**Finding the biaxial strain in the (001) plane that gives CsMn2P2 (I4/mmm) a target volume per atom**

You vary the biaxial strain in the (001) plane for CsMn2P2 (I4/mmm) until its volume per atom comes to 20.852 Å³ within 0.040 Å³. The calculations run in GPAW 26.7.0 with PBEsol. For this task, you pick your runs from -1.6, -0.8, 0, +0.8 and +1.6 % and from nothing else.

You start at 0 % and obtain 20.447 Å³. The current value is too low. From physics we know that stretching a crystal usually gives it more volume, so +1.6 % is the sensible next choice. It yields 20.848 Å³. The value is within the tolerance, and the search ends after two runs.